## Tuning the lattice parameter b of AlGaIn2N4 (Pm) through the share of N replaced by As

This search targets a lattice parameter b of 3.726 Å (within 0.040 Å) for AlGaIn2N4 (Pm) by varying the share of N replaced by As. All runs use MACE-MPA-0 in MACE. I could only run calculations at 0, 25, 50, 75 and 100 %, so the answer is restricted to these settings.

I start at 25 % and obtain 3.497 Å.

This is too low, and a single run does not show which direction to take, so I run a second calculation at 0 %. It gives 3.353 Å.

Drawing a straight line through the two most recent results, I place the target at about 65 %. The calculation at 75 %, the closest setting available, yields 3.985 Å.

The last two runs, joined by a straight line, put the target at roughly 44 %. At 50 %, the nearest available setting, I find 3.703 Å.

The run at 50 % gives 3.703 Å and thus meets the target. In total, I needed four runs.